**A crystal of required electronic permittivity, sought among crystals of four elements**

Candidates are drawn from 17 crystals of four elements, and for each in turn the electronic permittivity is calculated with PBEsol in VASP. The aim is a value of 6.067, within 0.200. For each candidate, the band gap has already been calculated. The values are as follows.

\begin{tabular}{lr}
\hline
candidate & band gap (eV) \\
\hline
TaNbAg2O6 (R-3) & 1.367 \\
ScAl2B3N6 (P31m) & 3.465 \\
Sr2ZrTiO6 (I4/m) & 2.666 \\
CsTlSnCl6 (F-43m) & 2.458 \\
SrTi2PbO6 (I-42m) & 1.860 \\
PbSbAsO6 (P312) & 1.967 \\
BaMgFeH6 (F-43m) & 1.345 \\
RbMgBO3 (P6\_3/mmc) & 4.087 \\
CsTiTlCl6 (P3m1) & 2.175 \\
MgPbTeSe (P3m1) & 0.921 \\
Cs2LiGaH6 (P-3m1) & 1.479 \\
NaTi2BiO6 (C2/m) & 2.728 \\
La2SnPbO6 (R-3) & 2.345 \\
Hf2GeSnO8 (Cmmm) & 1.935 \\
Cs3RbI2Br2 (I4mm) & 3.633 \\
CsRbIBr (P4/mmm) & 3.823 \\
Sr2ZrTiO6 (P4/mcc) & 2.605 \\
\hline
\end{tabular}

Among crystals of four elements, a larger band gap has mostly gone with a lower electronic permittivity in earlier results, and the choice is guided by this.

For PbSbAsO6, the first candidate, the electronic permittivity comes out at 4.570.

With the result below the target, MgPbTeSe follows, having a band gap of 0.921 eV, which is smaller. Its result is 7.922.

A straight line through the last two results puts the target at a band gap of about 1.500 eV. Of the candidates left, Cs2LiGaH6 comes nearest (1.479 eV), and it gives 4.008.

Drawing a straight line through the two latest results gives a band gap of roughly 1.185 eV. BaMgFeH6, with 1.345 eV, is nearest among those remaining and returns 6.015.

As the value meets the target of 6.067 within the tolerance, the search ends with this crystal.